Finding the pressure that gives ScTaSn2O6 (Fm-3m) the wanted mean nearest-neighbour distance

Goal: the pressure that brings the mean nearest-neighbour distance of ScTaSn2O6 (Fm-3m) to 2.1547 Å, within 0.0040 Å. Each run is a calculation with PET-MAD-S 1.6 in UPET. The calculations can be set up at 0, 5, 10 and 20 GPa, and at no other settings.

Starting at 0 GPa, the calculation gives 2.1642 Å.

The value so far is too high. Since pressure usually brings the atoms closer together, the next run moves to 10 GPa, which gives 2.1308 Å.

The straight line through the two latest points crosses the target at roughly 2.8 GPa. At 5 GPa, the nearest setting, the value is 2.1465 Å.

Result: no suitable setting. 0 GPa and 5 GPa are adjacent, and the target of 2.1547 Å falls between their values, though neither is within the tolerance. Of the two, 5 GPa is closer, giving 2.1465 Å. Linear interpolation suggests the target would be met at about 2.7 GPa.